Calculations with PBEsol in VASP 6.6.1 were run to find the strain along [100] under uniaxial stress that brought the mean nearest-neighbour distance of Sc2AlN3 (C2/m) to 2.1281 Å within 0.0010 Å. No runs could be made outside the settings -4.5, -3, -1.5 and 0 %.

Run one was done at -4.5 % and gave 2.1073 Å. It was known that stretching a crystal usually moves its atoms apart. As the current value was too low, the search moved to -1.5 %, which gave 2.1234 Å. A straight line through the last two runs reached the target at about -0.6 %. The nearest available setting was 0 %, which gave 2.1282 Å. The search ended at 0 %, where 2.1282 Å met the target. It required three runs in all.